The task is to pick, from 10 crystals of space group I-42d, one with a c-axis lattice thermal conductivity at 300 K of 34.1 W/(m K), allowing 2.0 W/(m K) either way. The c-axis lattice thermal conductivity at 300 K of each candidate is calculated with PET-OMat-S in UPET 0.3.1, one at a time.

We begin with what earlier calculations tell us: the Debye temperature of every candidate, shown in the table below.

| candidate | elastic Debye temperature (K) |
|---|---|
| AlGaBi2 | 185.8 |
| MgHgS2 | 220.8 |
| InCuSe2 | 218.9 |
| ZnGeN2 | 584.4 |
| ScInN2 | 402.2 |
| MgHgTe2 | 150.6 |
| MgGeN2 | 625.1 |
| CuInS2 | 276.5 |
| CdPbP2 | 211.7 |
| InBN2 | 655.6 |

For crystals of space group I-42d, earlier results show that the Debye temperature and the c-axis lattice thermal conductivity at 300 K mostly rise together, so that a higher Debye temperature goes with a higher c-axis lattice thermal conductivity at 300 K. We used this trend to pick the next candidate. The calculation for MgGeN2, the first candidate, gives 53.1 W/(m K). That lies above the target, so we move to ScInN2, which has a lower Debye temperature of 402.2 K. The calculation gives 34.6 W/(m K). This crystal fulfils the target of 34.1 W/(m K). It is the one we were looking for, found after two runs.